For C (R-3), which thickness of a hydrogen-capped film with (10-11) faces gives a minimum direct gap of 4.965 eV, within 0.020 eV? We answer this with calculations in SIESTA 5.4.2, using PBE. The calculations use structures that had previously been relaxed with PBEsol. A run may be requested at 4, 7.1, 10.3 and 13.4 Å, but not at any other setting.

We begin at 13.4 Å, which gives 4.587 eV.

With the first run already at an end of the range and its value too low, there was just one direction left to go. Moving that way to 7.1 Å gave 4.877 eV.

The last step helped but did not reach the target. The next run, further along at 4 Å, gives 4.954 eV.

The value lies inside the tolerance, so the search finishes with three runs.